Calculations with PBEsol in VASP were used to find the biaxial strain in the (0001) plane at which GaSb (wurtzite) has a mean nearest-neighbour distance of 2.634 Å, within 0.002 Å. Runs can be performed at -1, -0.5, 0, +0.5 and +1 %, and at no other setting.

We started at -1 % and obtained 2.626 Å. So far the result is too low. It is known that stretching a crystal usually moves its atoms apart. The search therefore moves to -0.5 %. There the value is 2.634 Å. This lies within the tolerance of the target value. No further runs are needed.